The task is to find the strain along [0001] under uniaxial stress at which AlFeBi2O6 (R3) has a transverse strain of -0.24 %, within 0.05 %. The runs use PBEsol in VASP 6.6.1. Runs can be made only at -3, -1.5, +1.5 and +3 %. Settings in between cannot be run.

A first calculation at +3 % yields -0.41 %. Because a crystal that is stretched in one direction usually shrinks across it and the current value is too low, the next setting to try is -1.5 %. This yields 0.24 %. A straight line through the last two runs reaches the target at about +1.8 %. The nearest available setting is +1.5 %. It gives -0.22 %. The tolerance is met. The search stops here.